### Finding the strain along [001] under uniaxial stress that gives TiGa (P4/mmm) a target Fermi velocity

I wanted to find the strain along [001] under uniaxial stress at which TiGa (P4/mmm) has a Fermi velocity of 4.636 ×10⁵ m/s, give or take 0.010 ×10⁵ m/s, and used r2SCAN in GPAW 26.7.0 to get there. Keep in mind that I can only compute at -2.4, -1.2, 0, +1.2 and +2.4 %.

First I tried +1.2 %. That gives 4.730 ×10⁵ m/s. That is too high, and one run doesn't tell me which way to go, so I made a second run at −1.2 %. It gives 4.669 ×10⁵ m/s.

Linearly, the last two runs point to about −2.5 %. I used −2.4 %, the nearest available setting, which comes out at 4.614 ×10⁵ m/s. Neither −2.4 % nor −1.2 % is within the tolerance, although 4.636 ×10⁵ m/s lies between their results and there is no setting in between. −2.4 % is the closest, giving 4.614 ×10⁵ m/s. Linear interpolation gives about −1.9 % for the target.